Aim of this experiment: find, among 12 crystals of space group P3m1, one with a density of 4.794 g/cm³ (tolerance 0.200 g/cm³). Method: r2SCAN+rVV10 in VASP, one candidate after the other. The following table gives the known mean atomic mass of the candidates.

```
candidate,mean atomic mass (u)
Hg2SeS,128.05
WMo3Te7Se,120.32
GaGe2SbTe5,108.30
NbSnSeS3,64.46
Sn2Se3S,84.40
Ga3B3P2N4,29.96
GeSe,75.80
Zr2Ge2SnC,76.40
Ge2SnPbTe5,123.24
SnSeS,76.58
GaB5PN5,18.73
MgTiGe2O5,33.05
```

Earlier results for crystals of space group P3m1 show that those with a higher mean atomic mass mostly have a higher density. This guides the choice of the next candidate. The first candidate is WMo3Te7Se. Its density comes out as 7.961 g/cm³. Too high. The next candidate should have a lower mean atomic mass, so we take MgTiGe2O5, whose mean atomic mass is 33.05 u. Result: 3.924 g/cm³. The last two results, on a straight line, point to a mean atomic mass of roughly 51.86 u. Among those left, NbSnSeS3 is closest (64.46 u). Result: 4.927 g/cm³. This value matches the target of 4.794 g/cm³, so the crystal is the one sought, and we stop here.